At which biaxial strain in the (11-20) plane does the density of TiNbCo8W2 (P3m1) reach 10.99 g/cm³, to within 0.02 g/cm³? Calculations with PET-OMat-S in UPET can answer that. The search is confined to 0, +0.75, +1.5 and +2.25 %, as these are the only settings at which runs can be made.

The first run, at 0 %, gives 11.10 g/cm³. It is well established that stretching a crystal usually lowers its density. Given that the current value is too high, +0.75 % is the natural next choice, and it yields 10.99 g/cm³. Close enough: the search is complete.